## Search for a target effective hole mass among crystals of four elements

Among 12 crystals of four elements, one is sought whose effective hole mass equals 0.35 mₑ within 0.03 mₑ. Each candidate is calculated in turn with PBE+D3(BJ) in CP2K.

The table below lists the minimum direct gap of each candidate, taken from earlier calculations.

\begin{tabular}{lr}
\hline
candidate & minimum direct gap (eV) \\
\hline
Al3In2As4P (Cm) & 1.00 \\
GaBSbAs (R3m) & 0.81 \\
AlGa2InS6 (R3) & 1.09 \\
MgZn2CdS4 (Cm) & 1.92 \\
AlB5As3N3 (C2) & 1.54 \\
InGaZnO4 (R3m) & 1.08 \\
Cd2SeSO8 (Amm2) & 2.22 \\
Al5SbAs3P (Cm) & 1.22 \\
AgBiTeSe (R3m) & 0.84 \\
AlB5Sb3N3 (C2) & 0.89 \\
Al4Sb2AsP (Cm) & 0.45 \\
GaIn3TeSe3 (P3m1) & 0.32 \\
\hline
\end{tabular}

In earlier results for crystals of four elements, those with a larger minimum direct gap mostly had a larger effective hole mass. The search relies on this trend when choosing candidates. The first candidate is AlGa2InS6, whose effective hole mass comes out as 0.64 mₑ. This is too high, so the next candidate should have a smaller minimum direct gap: GaBSbAs, with 0.81 eV. It gives 0.14 mₑ. A linear estimate from the last two results suggests a minimum direct gap of roughly 0.93 eV. The closest remaining candidate is AlB5Sb3N3 (0.89 eV), which yields 0.34 mₑ. Since this result is within the tolerance of the target value, the search among the candidates is complete.